# A search among films that contain oxygen for a given ionisation energy

The following question is considered: which of 13 films that contain oxygen has an ionisation energy of 5.68 eV, within 0.20 eV? The ionisation energy is obtained with PBE+rVV10L in VASP, one candidate after another. All calculations were performed on structures that had been relaxed with PBE beforehand. Values of the band gap are available from earlier calculations for all candidates and are summarised in the following table.

```
candidate      crystal structure                    film  band gap (eV)
HfSnO4(001)                 P2/c                  10.6 Å           2.12
BaSrO2(110)               P4/mmm                   5.4 Å           1.53
Ge2N2O(110)                 Imm2                  11.8 Å           1.65
Ta2O5(010)                  Cmmm                  19.7 Å           0.95
MgZnCdO3(001)                  –  9 Å, Cd at the surface           0.17
Mg2ZnO3(001)                   –  9 Å, Mg at the surface           1.24
ZrSiO4(001)               I4_1/a                  10.6 Å           3.96
SnO2(100)                   Pbcn                   4.8 Å           1.26
CaMgZnO3(001)                  –  9 Å, Ca at the surface           1.25
In2O3(0001)                 R-3c                   4.9 Å           1.11
TiO2(010)                   Pnma                   9.4 Å           2.87
TaNbO5(100)               Pmn2_1                   7.7 Å           2.44
HfO2(100)               P4_2/nmc                   3.6 Å           3.83
```

The selection makes use of the observation, from earlier results for films that contain oxygen, that a larger band gap is mostly accompanied by a higher ionisation energy.

1. As the first candidate, HfSnO4(001) is taken. Its ionisation energy comes out as 5.96 eV.
2. The value is too high. The next candidate is therefore Ge2N2O(110), whose band gap is smaller, at 1.65 eV, and for which 6.83 eV is obtained.
3. The result for Ge2N2O(110) moved away from the target, contrary to the rule of thumb, so the band gap evidently does not account for everything. The search is continued. To lower the result, a crystal with a smaller band gap is required, and In2O3(0001), with 1.11 eV, is selected. It gives 5.65 eV.

Since this value lies within the tolerance, the crystal is identified as the one that was sought, three runs having been made in all.